A sequence of runs with r2SCAN+D3(BJ) in GPAW is carried out to identify the biaxial strain in the (001) plane at which the band gap of InAgAsCl (I2_12_12_1) equals 0.42 eV within 0.01 eV. Prior to these calculations, the structures were relaxed with PBE. The settings considered here are restricted to -2, -1, 0, +1 and +2 %.

The first run, at -1 %, yields 0.40 eV. Since the value is too low and the direction of change is not yet known, a second calculation is carried out at -2 %, yielding 0.34 eV. As the last step led away from the target, the setting is moved the other way, to 0 %, resulting in 0.45 eV. The search therefore ends without a suitable setting. Although 0.42 eV is bracketed by the results for -1 % and 0 %, neither is close enough. -1 % comes nearest, giving 0.40 eV. By linear interpolation, the target would be reached at about -0.6 %.